For SrAl2Si2 (P-3m1), the pressure is adjusted until the lattice parameter a comes to 4.1325 Å, within 0.0050 Å. The lattice parameter a is calculated with PET-OMAD-S in UPET. Runs are available only at 0, 1.5, 3 and 6 GPa.

Starting at 0 GPa, the calculation gives 4.1732 Å.

The last result was too high. The next setting was chosen on the side indicated by a known effect. That effect is that pressure usually shortens the lattice parameters. With 1.5 GPa, the value is 4.1440 Å.

The direction was right, and the step was too small. At 6 GPa, further on, the result is 4.0714 Å.

The results at 1.5 GPa and 6 GPa bracket the target. So 3 GPa, which lies between them, is next. It gives 4.1170 Å.

No available setting reaches 4.1325 Å within the tolerance. The bracketing neighbours are 1.5 GPa and 3 GPa. The closest result is 4.1440 Å, from 1.5 GPa. A straight line through both results crosses the target at roughly 2.1 GPa.